Search over pressure for Sr2ZrTiO6 (P4/mmm). Target volume per atom: 12.85 Å³ ± 0.02 Å³. Method PBEsol, program unnamed. Runs are possible only at 0, 2, 4 and 6 GPa.

The first calculation, at 0 GPa, returns 12.99 Å³. Current result: too high. Because pressure lowers the volume per atom, 4 GPa is the setting to try next. The run gives 12.71 Å³. A straight line through the last two runs reaches the target near 2.0 GPa. Nearest available setting 2 GPa gives 12.84 Å³. This is within tolerance of the target, so the search ends.

Runs so far, in the order they were carried out:

| pressure (GPa) | volume per atom (Å³) |
|---|---|
| 0 | 12.99 |
| 4 | 12.71 |
| 2 | 12.84 |